We look for the biaxial strain in the (0001) plane that brings the mean nearest-neighbour distance of SiC (wurtzite) to 1.886 Å, with a tolerance of 0.003 Å. The calculations use PBE as implemented in Quantum ESPRESSO 7.5. We can run calculations at -2, -1, 0, +1 and +2 %, and at no other settings.

The search begins at 0 %, with a result of 1.892 Å. So far the value is too high. Since stretching a crystal usually moves its atoms apart, the next run moves to the side that this points to, with -1 %, and gives 1.878 Å. The search ends without a setting that meets the tolerance. The target of 1.886 Å lies between the results for -1 % and 0 %, two neighbouring settings, but neither is close enough. The nearer of the two is 0 %, with 1.892 Å, and a straight line between the two results reaches the target at about -0.4 %.